# Screening crystals of two elements by minimum direct gap

Using LDA in PySCF 2.15.1, we go through 10 crystals of two elements one at a time, looking for a minimum direct gap of 3.26 eV within 0.20 eV. For the structures, we relied on a prior relaxation with PBE.

We start from the known mean atomic mass of each candidate:

| candidate | structure | mean atomic mass (u) |
|---|---|---|
| SiO2 | Fd-3m | 20.03 |
| Si3Ge5 | P3m1 | 55.93 |
| GaN | wurtzite | 41.87 |
| SnO2 | rutile | 50.24 |
| SiC7 | P-43m | 14.02 |
| TiO2 | Fd-3m | 26.62 |
| HfO2 | Pca2_1 | 70.16 |
| GeSe2 | Fdd2 | 76.86 |
| PbTe | rock salt | 167.40 |
| SiSn | zinc blende | 73.40 |

We can use a trend from earlier results. For crystals of two elements, the minimum direct gap is mostly smaller where the mean atomic mass is higher. Our first calculation, for GaN, gives 1.66 eV. Since the result is below the target, we pick SiC7, with a lower mean atomic mass of 14.02 u. Result: 3.21 eV. That matches 3.26 eV within the tolerance, so this crystal is our answer.